This search looks for the pressure at which the density of ZnCo3C (Pm-3m) comes to 8.68 g/cm³, within 0.02 g/cm³, using PBEsol in the unnamed code. For this question, the workflow performs runs at -2, -1, 0, 0.3, 0.7, 1.5, 3, 7.5 and 10 GPa and at no intermediate setting.

Starting at 0 GPa, the calculation gives 8.44 g/cm³. Because pressure raises the density, a result that is too low points to 1.5 GPa as the next setting. That run gives 8.49 g/cm³. A linear estimate from the last two runs puts the target near 7.20 GPa. We run at 7.5 GPa, the closest available setting, and obtain 8.69 g/cm³. The result matches the target of 8.68 g/cm³ within the tolerance, and the search stops after three runs.